At which thickness of a film with (10-10) faces does the ionisation energy of HgTe (wurtzite) come to 4.80 eV, within 0.01 eV? The question was answered with PBE calculations carried out in VASP 6.6.1. The calculations start from structures that had already been relaxed with PBEsol. Runs are available at 4, 8, 12 and 15.9 Å and at no other settings, which means the setting in question can only be one of these.

The search begins at 4 Å, where the result is 4.96 eV. With the first run placed at an extreme setting and its result too high, the remaining choices all lay on one side of it. The search therefore continued with 12 Å, and the result there was 4.82 eV. The change went the right way but fell short, and a run further along, at 15.9 Å, yields 4.80 eV. The result is within the tolerance of the target, which concludes the search.